This section determines, by PBEsol calculations in VASP, the strain along [111] under uniaxial stress that brings the volume per atom of Rb2KVF6 (Fm-3m) to 17.16 Å³ within 0.01 Å³. Runs can be performed at -3.6, -2.4, -1.2 and 0 %, and at no other setting.

The search begins at 0 %, where the value obtained is 17.30 Å³. The setting -1.2 % is chosen next, since the value so far is too high and stretching a crystal usually gives it more volume. The calculation at -1.2 % gives 17.26 Å³.

The linear estimate based on the last two runs is -4.2 %. At -3.6 %, the nearest setting available, the result is 17.16 Å³. The result lies within the tolerance, so the search ends here.